The question here is at which strain along [001] under uniaxial stress the net spin moment per atom of BaYMn2O5 (P4/mmm) reaches 0.881 μB, within 0.004 μB. We answer it with BLYP calculations in SIESTA 5.4.2. Before these calculations, all structures were relaxed with PBEsol. Only the settings -2.4, -1.2, 0, +1.2 and +2.4 % were available for the runs.

A first calculation at 0 % gives a value of 0.863 μB. The value is below the target. Since one run alone does not indicate the direction, we try +1.2 %, which gives 0.882 μB. The search is therefore complete after two runs. For reference, interpolation between the runs gives about +1.14 % as the setting for exactly 0.881 μB.